**Finding a crystal with a target maximum zone-centre phonon frequency without LO shift among crystals of two elements**

Our target is a maximum zone-centre phonon frequency without LO shift of 164 cm⁻¹, with a tolerance of 20 cm⁻¹, somewhere among 12 crystals of two elements. We calculate the candidates one by one with MACE-MPA-0 in MACE.

The table below lists the mean nearest-neighbour distance of every candidate, as known from earlier calculations.

\begin{tabular}{lr}
\hline
candidate & mean nearest-neighbour distance (Å) \\
\hline
Pb6O (P-31c) & 2.57 \\
MgCd (CsCl type) & 3.03 \\
ZnTe (zinc blende) & 2.69 \\
CoRu7 (Cmmm) & 2.62 \\
Zr8O13 (R-3) & 2.09 \\
CoSi (CsCl type) & 2.38 \\
LaAs (rock salt) & 3.10 \\
AuO2 (rutile) & 2.05 \\
HfO2 (rutile) & 2.10 \\
Ni3Pd (Pmmm) & 2.50 \\
La3In (Cu3Au type) & 3.59 \\
NiPd (NiAs type) & 2.63 \\
\hline
\end{tabular}

In earlier results for crystals of two elements, the maximum zone-centre phonon frequency without LO shift has mostly been lower where the mean nearest-neighbour distance is larger, so the mean nearest-neighbour distance serves as a guide for picking candidates. Our first calculation, for AuO2, gives a maximum zone-centre phonon frequency without LO shift of 545 cm⁻¹. The target lies below this result, so the search continues with ZnTe, which has a larger mean nearest-neighbour distance of 2.69 Å. It yields 166 cm⁻¹. Since this matches 164 cm⁻¹ within the tolerance, the search ends with this crystal.